My question here is simple: what share of Ga replaced by Al brings the density of Ga3InSb2AsP (Cm) to 4.65 g/cm³, give or take 0.05 g/cm³? To find out, I ran PBEsol calculations in VASP. The settings available to me were limited to 0, 33.3, 66.7 and 100 %.

The first calculation, at 0 %, comes out at 5.34 g/cm³. At the edge of the available range, the first setting gives a value above the target. The search is thus restricted to one side. Setting 66.7 % is tried next and yields 4.62 g/cm³. Since this is within the tolerance, there was no need for another run.